Runs with PBE0@PBE in GPAW were used to locate the biaxial strain in its plane at which the electron affinity of InSe (single layer) equals 4.47 eV to within 0.02 eV. These runs start from structures that had already been relaxed with PBE. Runs are restricted to the following settings: 0, +1, +2 and +3 %.

I started at +2 %, which gives 4.32 eV.

The result lies below the target, so a second point is needed to find the direction. At +1 % the value is 4.19 eV.

A linear estimate from the last two points puts the target near +3.2 %. The closest setting that can be run is +3 %, and it gives 4.46 eV.

The value is acceptably close to 4.47 eV, so no further runs are needed.